A target maximum atomic spin moment among crystals that contain gold

Among 11 crystals that contain gold, which one has a maximum atomic spin moment of 3.44 μB, within 0.10 μB? We calculate the maximum atomic spin moment one candidate at a time with PBE in VASP. The crystal structures were relaxed beforehand with PBEsol, and these calculations start from those structures. Here is the density of states near the Fermi level for each candidate, taken from earlier calculations:

```
candidate          DOS within 0.2 eV of the Fermi level (states/eV per atom)
Mn3Zn2Au (P-3m1)                                                        0.77
MnAu2SnS4 (I-42m)                                                       0.23
CoCuAu2 (C2/m)                                                          0.95
AlCoAu (P3m1)                                                           0.70
Fe3CoAu2 (P3m1)                                                         1.24
Co2AuSn (P-6m2)                                                         1.08
AlNi6Au (P4/mmm)                                                        1.13
Mn2CoAu (P4/mmm)                                                        0.47
CoAu2Rh (C2/m)                                                          1.24
Ni3Au (R-3m)                                                            1.43
MnAu2 (I4/mmm)                                                          0.31
```

For crystals that contain gold, earlier results show that the density of states near the Fermi level and the maximum atomic spin moment mostly move in opposite directions, with a higher density of states near the Fermi level going along with a smaller maximum atomic spin moment, and that guides the search.

Our first pick is MnAu2SnS4. It comes out at 3.93 μB.

The result is too high, so a crystal with a higher density of states near the Fermi level comes next: MnAu2, with a density of states near the Fermi level of 0.31 states/eV per atom. It gives 3.78 μB.

The linear estimate from the last two results is a density of states near the Fermi level of about 0.49 states/eV per atom. Of those left, Mn2CoAu is nearest, with 0.47 states/eV per atom, and it comes out at 3.51 μB.

With that result, close to 3.44 μB, this crystal is the one the search was looking for.